The transverse strain of HfGe2SnO8 (I-4) should come to 0.184 %, within 0.040 %. The strain along [001] under uniaxial stress that achieves this is sought with PBEsol in VASP. At -1.6, -0.8, +0.8 and +1.6 % a run is possible, and at no other setting.

The first run, at +0.8 %, gives -0.180 %. So far the result is too low, and a crystal that is stretched in one direction usually shrinks across it. That points to -1.6 %, which gives 0.380 %. From the last two runs, a linear estimate gives roughly -0.76 %. -0.8 % is the nearest setting on offer, and it yields 0.187 %. Close enough to 0.184 %. The search stops after three runs.